Share of Al replaced by Sn needed for a given lattice parameter b in AlCu (C2/m)

We search for the share of Al replaced by Sn that brings the lattice parameter b of AlCu (C2/m) to 4.060 Å. The tolerance is 0.003 Å. All runs use r2SCAN in the unnamed plane-wave code. Calculations can be done for 0, 6.67, 10 and 20 % and for no other setting.

The first run, at 20 %, gives 4.114 Å.

The first run at an extreme setting gave a value that was too high. This leaves settings on one side only. We therefore try 10 %. The result is 4.103 Å.

The last change was in the right direction. It was too small, so 0 % comes next. It yields 4.062 Å.

This falls within the tolerance of the target value, 4.060 Å. The search ends after three runs.